At what strain along [001] under uniaxial stress does the mean nearest-neighbour distance of Ba2TaBiO6 (I4/m) reach 2.1919 Å, within 0.0007 Å? Calculations with r2SCAN in the unnamed plane-wave code are used to answer this. Calculations are available only at -1.2, 0, +1.2 and +2.4 %.

At 0 %, the first run yields 2.1866 Å. So far the value is too low. The next setting, +1.2 %, is chosen on the side indicated by the fact that stretching a crystal usually moves its atoms apart, and it gives 2.1894 Å. The last two runs, joined by a straight line, point to about +2.3 %. At +2.4 %, the nearest available setting, the result is 2.1919 Å. With this result inside the tolerance, the search is complete after three runs.

All runs from this section are summarized below in chronological order.

\begin{tabular}{lr}
\hline
strain (\%) & mean nearest-neighbour distance (Å) \\
\hline
0 & 2.1866 \\
1.2 & 2.1894 \\
2.4 & 2.1919 \\
\hline
\end{tabular}